Target: a lattice parameter a of 3.92 Å for Si9Pb (R3m), within 0.01 Å. The pressure is varied in PBE runs with the unnamed code. We can run at 0, 2, 4 and 6 GPa only.

The search starts at 0 GPa, which gives 3.95 Å. Because pressure usually shortens the lattice parameters, a value that is too high points to 4 GPa as the next setting. It gives 3.89 Å.

From the last two runs, a straight line points to about 2.0 GPa. Running at the nearest setting, 2 GPa, gives 3.92 Å. This meets the target of 3.92 Å within tolerance, and no further runs are needed.

All runs described above, in the order they were made:

| pressure (GPa) | a (Å) |
|---|---|
| 0 | 3.95 |
| 4 | 3.89 |
| 2 | 3.92 |